# On the choice of biaxial strain in the (001) plane that gives SnSiO4 (P2_1/c) a desired mean nearest-neighbour distance

Calculations with PET-OMAD-S in UPET 0.3.1 are used to determine the biaxial strain in the (001) plane at which SnSiO4 (P2_1/c) attains a mean nearest-neighbour distance of 1.8035 Å, to within 0.0009 Å. The search is confined to the settings -2.4, -1.2, 0, +1.2 and +2.4 %, since these are the only ones at which a run can be made.

A first calculation at 0 % yields 1.8196 Å. It is known that stretching a crystal usually moves its atoms apart. With the current value too high, this fixes the side on which the search must continue, and the run with −2.4 % returned 1.8041 Å. This meets the target 1.8035 Å within the tolerance, which concludes the search after two runs.